This memo describes a search among 11 crystals of space group I-42m that contain tellurium for one with a density of 5.30 g/cm³, within 0.10 g/cm³. Candidates are calculated one by one with HSE06 in the unnamed code.

The mean atomic mass of each candidate is already known and is listed below.

\begin{tabular}{lr}
\hline
candidate & mean atomic mass (u) \\
\hline
CdAu2SnTe4 & 141.9 \\
Ca2GaAgTe4 & 96.0 \\
Ca2AlAgTe4 & 90.7 \\
ZnCu2GeTe4 & 96.9 \\
Zn2AlAuTe4 & 108.1 \\
Mn2GaAgTe4 & 99.7 \\
AlGaIn2Te4 & 104.6 \\
CdAu2GeTe4 & 136.2 \\
Ag2HgSiTe4 & 119.4 \\
CdAu2SiTe4 & 130.6 \\
MgCu2GeTe4 & 91.8 \\
\hline
\end{tabular}

Earlier results for crystals of space group I-42m that contain tellurium show that those with a higher mean atomic mass mostly have a higher density. This guides the choice of the next candidate.

The search begins with CdAu2SnTe4. Its density is calculated as 7.09 g/cm³. To lower the result, the next crystal has a lower mean atomic mass: Zn2AlAuTe4, at 108.1 u. Its calculation gives 6.09 g/cm³. Since the result exceeds the target, the next candidate should have a lower mean atomic mass. This is Ca2GaAgTe4 (96.0 u), which gives 4.24 g/cm³. From a straight line through the previous two results, the target should lie at a mean atomic mass of about 102.9 u. The nearest remaining crystal, AlGaIn2Te4 at 104.6 u, gives 5.63 g/cm³. A linear estimate from the last two results places the target near a mean atomic mass of 102.6 u. The closest remaining candidate is Mn2GaAgTe4, at 99.7 u. Its result is 5.20 g/cm³. The search is therefore complete, with this crystal as the result after five runs.